Using PBEsol in the unnamed plane-wave code, we vary the strain along [11-20] under uniaxial stress for Cs6Cl4O (R-3c) until its mean nearest-neighbour distance comes to 3.0426 Å, within 0.0006 Å. The set of possible settings is limited to -1.6, -0.8, 0, +0.8 and +1.6 %.

Starting at 0 %, we get 3.0525 Å.
Because stretching a crystal usually moves its atoms apart, a value that is too high calls for -1.6 % next. This run gives 3.0422 Å.
This result is close enough to 3.0426 Å, so we stop here.